Task: find the pressure at which the elastic constant C11 of BP (zinc blende) reaches 322.88 GPa, within 4.00 GPa. Calculations use PET-OMAD-S in UPET. The run grid is fixed at 0, 5, 10 and 20 GPa. Points between these settings cannot be run.

Start at 0 GPa. Result: 300.19 GPa. Run one was made at an extreme setting and came out too low. That leaves settings on one side only. 10 GPa is next, with a result of 342.86 GPa. A linear estimate puts the target near 5.3 GPa. The run at 5 GPa, the nearest available, gives 321.39 GPa. The target was 322.88 GPa. This result is within the tolerance, so the search stops.